The search covers 11 films with (11-20) faces, looking for one with a surface energy of 2.148 J/m², within 0.070 J/m². Each candidate is calculated separately with PBEsol in VASP 6.6.1.

From earlier calculations, the mean nearest-neighbour distance of each candidate is already known:

| candidate | crystal structure | film | mean nearest-neighbour distance (Å) |
|---|---|---|---|
| CoNiPd(11-20) | P3m1 | 6.5 Å | 2.394 |
| Cd2Pb3Te4Se(11-20) | R-3m | 8.8 Å | 2.851 |
| BaAgAs(11-20) | P6_3/mmc | 9.1 Å | 2.774 |
| GaInSbN(11-20) | P3m1 | 5.8 Å | 2.129 |
| AlGa2In2P5(11-20) | R3m | 4.0 Å | 2.333 |
| ZnCuTe2(11-20) | P3m1 | 8.3 Å | 2.512 |
| GaInP2(11-20) | R3m | 8.0 Å | 2.383 |
| CaZn2Sb2(11-20) | P-3m1 | 4.4 Å | 2.724 |
| AlN(11-20) | P6_3/mmc | 6.6 Å | 1.881 |
| SnGeSiC(11-20) | P3m1 | 7.4 Å | 2.046 |
| TaSiC2(11-20) | P6_3mc | 6.4 Å | 1.886 |

Earlier results for films with (11-20) faces show that those with a larger mean nearest-neighbour distance mostly have a lower surface energy. This guides the choice of the next candidate.

The search starts with CaZn2Sb2(11-20), whose surface energy turns out to be 0.499 J/m².

The result is too low. Aiming higher, we pick a candidate with a smaller mean nearest-neighbour distance, namely TaSiC2(11-20) with 1.886 Å, and obtain 2.050 J/m².

Since the result is too low, the search turns to AlN(11-20), whose mean nearest-neighbour distance is smaller at 1.881 Å. Its result is 2.142 J/m².

That is close enough to the target to end the search, after three runs, with this crystal.